Which of 9 crystals of space group P-4m2 that contain sulfur has a linear thermal expansion coefficient at 300 K of 6.2 ×10⁻⁶/K, within 0.1 ×10⁻⁶/K? The linear thermal expansion coefficient at 300 K is calculated for one candidate at a time, with PET-OMAD-S in UPET. The shear modulus of each candidate is known from earlier calculations and is listed in the following table.

```
candidate  shear modulus (GPa)
Zn2SO                    35.70
ZnCd3S4                  19.95
MgHgS2                   15.99
Zn2SeS                   30.65
Zn4Se3S                  29.66
ZnBeS2                   45.75
Be2TeS                   49.36
MgZnS2                   23.00
Hf2SiGeS2                80.44
```

Earlier results for crystals of space group P-4m2 that contain sulfur show that those with a higher shear modulus mostly have a larger linear thermal expansion coefficient at 300 K. This guides the choice of the next candidate. The first candidate is Zn2SO, and its linear thermal expansion coefficient at 300 K comes out as 5.4 ×10⁻⁶/K. The result falls short of the target. The next candidate therefore has a higher shear modulus: Be2TeS (49.36 GPa), which gives 10.0 ×10⁻⁶/K. The value is above the target, which points to a lower shear modulus. Accordingly, ZnBeS2 (shear modulus 45.75 GPa) is calculated and gives 6.2 ×10⁻⁶/K. With this value the target of 6.2 ×10⁻⁶/K is met within the tolerance, and this crystal is taken as the one sought.